Among 12 crystals that contain germanium, one with a minimum direct gap of 0.6 eV ± 0.1 eV is to be found. PBE calculations in SIESTA are made for one candidate at a time.

For reference, formation energy is listed below for all candidates, taken from calculations made earlier.

| candidate | formation energy (eV/atom) |
|---|---|
| HfGe2N4 (Pm) | -0.53 |
| TiGeO4 (P-4m2) | -2.16 |
| Ge2SnO6 (C2) | -1.36 |
| HfSiGeO6 (P2) | -2.41 |
| HfSiGe2O8 (P3) | -2.12 |
| Zn4GeO5 (R3m) | -1.40 |
| Si5Ge (Imm2) | 0.01 |
| Ru2Ge3 (P-4c2) | -0.29 |
| SiGe (I-4m2) | 0.32 |
| Na2GeO3 (Cmc2_1) | -1.76 |
| Si7GeC8 (R3m) | -0.15 |
| Zr2SiGeO8 (I-4) | -2.86 |

Previous calculations on crystals that contain germanium mostly show a smaller minimum direct gap for those with a higher formation energy. The search was guided accordingly. The search is started with Na2GeO3. Its minimum direct gap is found to be 3.1 eV. Since the value is too high, a higher formation energy is looked for. Si5Ge (0.01 eV/atom) is chosen and gives 1.1 eV. Too high a value is found, so the search moves to a higher formation energy. For SiGe, with 0.32 eV/atom, 0.6 eV is obtained. Since the result lies within the tolerance of the target, the search among the crystals is ended here, after three runs.